# Matching a wanted formation energy within a set of crystals that contain aluminium

This brief records a search among 13 crystals that contain aluminium for a formation energy of -0.7318 eV/atom (tolerance 0.0400 eV/atom). Each candidate is calculated in turn with GPAW at the PBEsol level.

Values of the mean nearest-neighbour distance, known from earlier calculations, are listed for all candidates below.

<table>
<tr><th>candidate</th><th>mean nearest-neighbour distance (Å)</th></tr>
<tr><td>Al4CoNiRu2 (R-3m)</td><td>2.509</td></tr>
<tr><td>AlNi2Ru (Heusler)</td><td>2.501</td></tr>
<tr><td>AlGaS3 (Imma)</td><td>2.308</td></tr>
<tr><td>AlGaTeSeS (Cc)</td><td>2.380</td></tr>
<tr><td>AlGaSe3 (Imma)</td><td>2.445</td></tr>
<tr><td>Al5CoNi (Cm)</td><td>2.504</td></tr>
<tr><td>AlSbSe2O2 (Cmmm)</td><td>2.130</td></tr>
<tr><td>LiAlS2 (P3m1)</td><td>2.234</td></tr>
<tr><td>AlSbAsP (Pmm2)</td><td>2.519</td></tr>
<tr><td>Al2InP3 (Imm2)</td><td>2.391</td></tr>
<tr><td>Al10Sb5As2P3 (Pm)</td><td>2.475</td></tr>
<tr><td>Al2Ga2Se3S3 (Cm)</td><td>2.375</td></tr>
<tr><td>Al2Ni2Cu3Ag3 (Pm)</td><td>2.542</td></tr>
</table>

The selection is guided by a trend seen in earlier results for crystals that contain aluminium: those with a larger mean nearest-neighbour distance tend to have a higher formation energy. Calculation begins with Al2InP3, which gives -0.4569 eV/atom. Being too high, the last result points to a smaller mean nearest-neighbour distance. AlGaS3, with 2.308 Å, is calculated next and gives -0.7241 eV/atom. With this result inside the tolerance, the crystal is identified and the search stops.